Finding the share of Ge replaced by Si that gives ZnGeCS (P3m1) a chosen density

This section follows a search for the share of Ge replaced by Si at which the density of ZnGeCS (P3m1) equals 4.71 g/cm³ within 0.05 g/cm³, using PET-OMat-S in UPET. We cannot choose the setting freely, because runs are possible only at 0, 33.3, 66.7 and 100 %.

The search begins at 0 %, where the value is 4.85 g/cm³. Since the first run, made at the end of the range, gave a value that was too high, every setting that could lower it lies on the same side. We take 33.3 % next and find 4.59 g/cm³. No setting meets the tolerance. The target of 4.71 g/cm³ falls between the results for the neighbouring settings 0 % and 33.3 %, and there is no setting between these two to try. Of the two, 33.3 % comes closer, giving 4.59 g/cm³. Interpolating linearly, we would expect the target near 18 %.